Problem: which of 12 crystals of four elements has a volume per atom of 10.2 Å³ within 0.5 Å³? The volume per atom is calculated one candidate at a time with PBEsol in the unnamed code. The mean atomic mass of each candidate, known beforehand, is given in the table.

```
candidate           mean atomic mass (u)
MgZn2Cd2O5 (Cm)                    45.99
Ti2VWO8 (Cmmm)                     38.21
NaGaSnS4 (I-4)                     48.52
BaSrNb6O12 (R3m)                   48.72
Zn3Hg2SeS4 (R3m)                   80.45
VWSiC (Pmm2)                       68.72
WMoSiB (P3m1)                      79.67
HfTiGe2O8 (C222)                   41.63
YSc2InN4 (P2/m)                    43.71
ZnAl4As4Se (R3m)                   55.20
Ba2SrRuO6 (R-3)                    55.93
BaSr2Fe3O9 (P-3m1)                 41.61
```

Earlier results for crystals of four elements show that those with a higher mean atomic mass mostly have a larger volume per atom. This guides the choice of the next candidate. Starting with NaGaSnS4, the calculated volume per atom is 25.5 Å³. Since the value lies above the target, Ti2VWO8 is chosen for its lower mean atomic mass of 38.21 u. It yields 10.5 Å³. This crystal is the one sought, and the search ends after two runs.